The task is to find which of 12 films with (001) faces that contain oxygen has an ionisation energy of 7.678 eV, within 0.200 eV. We calculate the ionisation energy one candidate at a time with PBEsol in VASP 6.6.1. We already know the mean nearest-neighbour distance of each candidate from earlier calculations, listed here.

```
candidate	crystal structure	film	mean nearest-neighbour distance (Å)
SrO(001)	–	13 Å, Sr at the surface	2.51
LuNbO4(001)	P2/c	5.2 Å	1.91
NaLaO2(001)	I4_1/amd	14.2 Å	2.38
In2O3(001)	C2/m	6.6 Å	2.15
BaO(001)	rock salt	14.0 Å	2.65
Al2Ge2O7(001)	C2/c	13.7 Å	1.75
Si2Sn3O10(001)	–	8 Å, Si at the surface	1.81
HfSnO4(001)	P2_1/c	8.0 Å	2.00
HfGeO4(001)	I4_1/a	10.4 Å	1.83
MgTiO3(001)	C2/m	12.7 Å	1.90
BiVO4(001)	I4_1/a	5.8 Å	1.81
SiGeO4(001)	C2	12.7 Å	1.64
```

Earlier results for films with (001) faces that contain oxygen show that a larger mean nearest-neighbour distance mostly goes with a lower ionisation energy. This guides the choice of the next candidate.

Starting with LuNbO4(001), we obtain 7.337 eV.

Too low. The next choice is HfGeO4(001), with a smaller mean nearest-neighbour distance of 1.83 Å, and it returns 7.594 eV.

This crystal fits the target of 7.678 eV, and the search stops here.